One at a time, candidates from 11 niobium-doped crystals that contain oxygen are calculated with PBEsol in the unnamed code, until one shows a change in volume per atom of 1.017 % within 0.100 %.

The following values of distance to the site's neighbours come from earlier calculations on the candidates.

| candidate | crystal structure | defect | mean distance to neighbours (Å) |
|---|---|---|---|
| Ti2SiGeO8 | Immm | Nb-doped, cell of 36 atoms | 1.9723 |
| MgTiTa2O8 | P2 | Nb-doped, cell of 24 atoms | 1.9924 |
| Si2N2O | Cmc2_1 | Nb-doped, cell of 40 atoms | 1.9560 |
| ZnSnO3 | R-3 | Nb-doped, cell of 40 atoms | 2.0144 |
| Ba3ZrHf2O9 | P4/mmm | Nb-doped, cell of 30 atoms | 2.0351 |
| ZrHfSiGeO8 | I-4 | Nb-doped, cell of 48 atoms | 2.1701 |
| ZrTi3O8 | Pm | Nb-doped, cell of 24 atoms | 1.9328 |
| TiSi3O8 | P2/m | Nb-doped, cell of 48 atoms | 1.9679 |
| LiTa2AgO6 | R3 | Nb-doped, cell of 40 atoms | 1.9971 |
| TiO2 | I4/m | Nb-doped, cell of 36 atoms | 1.9005 |
| Na2MoO4 | spinel | Nb-doped, cell of 28 atoms | 1.8528 |

Among niobium-doped crystals that contain oxygen, a larger distance to the site's neighbours has mostly gone with a smaller change in volume per atom in earlier results, and the search uses this as a guide. Starting with Nb-doped Ba3ZrHf2O9, the change in volume per atom comes out at −0.998 %. Too low, so Nb-doped TiO2 is tried next, with a smaller distance to the site's neighbours of 1.9005 Å. Its result is 0.906 %. To bring the value up, a crystal with a smaller distance to the site's neighbours is chosen: Nb-doped Na2MoO4, at 1.8528 Å. It gives 1.006 %. This crystal is the one that was looked for, so the search ends after three runs.